Task: find the thickness of a film with (110) faces at which the ionisation energy of ZnSe (zinc blende) reaches 5.696 eV, within 0.007 eV. Calculations use PBEsol in VASP. The run grid is fixed at 4, 8, 12 and 15.9 Å. Points between these settings cannot be run.

Run 1 at 15.9 Å gives 5.653 eV.

The first run used a setting at the end of the range. Its result was too low. Only settings on one side remain. The next run uses 12 Å. It gives 5.668 eV.

The last step went the right way but not far enough. Next is 4 Å, further on. It gives 5.787 eV.

Bracket: 4 Å to 12 Å. Next setting inside the bracket: 8 Å. Result: 5.699 eV.

This falls within the tolerance, and the search is done.